The aim is to find the biaxial strain in its plane at which the band gap of CdF2 (single layer) reaches 5.81 eV, within 0.01 eV. Calculations with HSE06 in VASP 6.6.1 answer this. The crystal structures were relaxed beforehand with PBE. Calculations could be carried out at 0, +1, +2 and +3 % and at no other settings.

The first run, at 0 %, gives 5.90 eV.

Since the first setting lies at one end of the range, a result that is too high leaves only one side open. The search moves to +1 %. This run gives 5.86 eV.

A straight line through the last two runs reaches the target at about +2.3 %. The nearest available setting is +2 %. It gives 5.81 eV.

The tolerance is met, and the search stops after three runs.